On the choice of thickness of a film with (10-10) faces that gives ZrRuP (P-62m) a desired density of states near the Fermi level

We ask what thickness of a film with (10-10) faces brings the density of states near the Fermi level of ZrRuP (P-62m) to 0.823 states/eV per atom, allowing a deviation of 0.009 states/eV per atom. The answer is sought through calculations with PBEsol in GPAW 26.7.0. The calculations, however, can be carried out only at the settings 5.6, 11.1, 16.7 and 22.2 Å, and the answer must therefore be sought among these values.

A first calculation at 22.2 Å yields 0.645 states/eV per atom. The search began at an end of the available settings, where the result proved too low. With every remaining option on the opposite side, the natural next step was 16.7 Å, and it produced 0.668 states/eV per atom. The change was in the right direction but fell short, and a run at 5.6 Å, further along, gives 0.828 states/eV per atom. This meets the target 0.823 states/eV per atom within the tolerance, which concludes the search after three runs.